Searching films that contain phosphorus for a target electron affinity

Among 12 films that contain phosphorus, one with an electron affinity within 0.04 eV of 4.23 eV is sought. Calculations with PBEsol in VASP are run for one candidate at a time. For the crystal structures, a prior relaxation with PBE was used. From earlier calculations, the candidates have the following values of the band gap.

| candidate | crystal structure | film | band gap (eV) |
|---|---|---|---|
| BaPSe3(010) | P2_1/c | 8.1 Å | 0.1 |
| ScPO4(100) | I-4 | 14.3 Å | 2.8 |
| Al3B2P5(100) | Imm2 | 3.6 Å | 1.4 |
| Al2In3P5(11-20) | R3m | 4.1 Å | 2.0 |
| AlInP2(11-20) | R3m | 6.1 Å | 0.6 |
| AlInAsP(11-20) | R3m | 6.2 Å | 0.5 |
| Al3AsP2(100) | I-4m2 | 9.9 Å | 0.8 |
| Al2PN(11-20) | P3m1 | 7.0 Å | 1.5 |
| P2Te3(010) | Pnma | 5.8 Å | 0.3 |
| Al2AsP(010) | Cm | 7.9 Å | 1.2 |
| ZnSiAsP(11-20) | R3m | 3.9 Å | 0.5 |
| In5AsP4(11-20) | R3m | 8.5 Å | 1.1 |

Earlier results for films that contain phosphorus show that those with a larger band gap mostly have a smaller electron affinity. This guides the choice of candidates. The search begins with ScPO4(100), which gives 4.02 eV. Too low. The search turns to Al2In3P5(11-20), whose band gap of 2.0 eV is smaller, and finds 3.73 eV. The result for Al2In3P5(11-20) moved away from the target, against the rule of thumb, so band gap is not all that counts. The search goes on. With the result too low, Al3AsP2(100) follows, having a smaller band gap of 0.8 eV. It gives 4.70 eV. The last two results, joined by a straight line, point to a band gap near 1.4 eV. Next is Al3B2P5(100), whose band gap of 1.4 eV is the closest remaining. The result is 4.25 eV. That makes it the crystal sought, and the search stops after four runs.